Which of 11 crystals that contain germanium has a band gap of 3.427 eV, within 0.100 eV? We calculate the band gap with WC in GPAW, one candidate at a time. The structures used here come from an earlier relaxation with PBEsol.

Each candidate has a known mean atomic mass, as follows:

```
candidate     structure  mean atomic mass (u)
ZrSiGe2O8          Cmmm                 32.71
Zr3GeO8            P2/m                 39.52
LaVGe4             F222                 80.06
Si2GeSnC2          P3m1                 45.26
SiGeO4           C222_1                 27.45
Cu4Hg2GeSnO8       Amm2                 60.92
Si5Ge              Imm2                 35.51
GeSnS4              I-4                 53.26
Si13Ge               Cm                 31.27
TaVSi2Ge2            Cm                 72.22
Mg2SiGeO6            Cm                 24.53
```

Earlier results for crystals that contain germanium show that a higher mean atomic mass mostly goes with a smaller band gap. This guides the choice.

The first candidate is TaVSi2Ge2. Its band gap comes out at 0.000 eV.

This is too low. So the next crystal should have a lower mean atomic mass. We take Si13Ge, with mean atomic mass 31.27 u. It gives 0.462 eV.

The result is below the target. Next: a crystal with a lower mean atomic mass, namely Mg2SiGeO6 (24.53 u). Result: 3.421 eV.

So the search ends with this crystal, close enough to 3.427 eV.